**Locating the biaxial strain in the (100) plane at which SiGeO4 (P2_1) attains a given density**

For SiGeO4 (P2_1), the question is which biaxial strain in the (100) plane brings the density to 3.16 g/cm³, within 0.01 g/cm³. This is answered by calculations with PBEsol in Quantum ESPRESSO. Runs are limited to -3, -2, -1 and 0 %, and no intermediate settings are available.

The first run, at 0 %, gives 3.10 g/cm³. Physically, stretching a crystal usually lowers its density. As the value so far is too low, the next run was made with -1 %, which yields 3.16 g/cm³. The target value is thus reached within the tolerance, and the search ends at this point.